# Finding the biaxial strain in the (0001) plane that gives BaSrTi2O6 (R3m) a target in-plane stress

Calculations with PBEsol, done in VASP, are used to find the biaxial strain in the (0001) plane at which the in-plane stress of BaSrTi2O6 (R3m) comes to 3.41 GPa, within a tolerance of 0.70 GPa. For reference, the available settings are -2, -1, +1 and +2 %, and no others.

Starting at −2 %, the calculation gives −7.73 GPa. It is known that more stretching needs more tensile stress. With the current value too low, the next setting to try is −1 %, which yields −3.69 GPa. The last two points define a straight line that meets the target at about +0.8 %. At +1 %, the closest available setting, the value is 3.34 GPa. The result meets the target within the tolerance, which ends the search after three runs.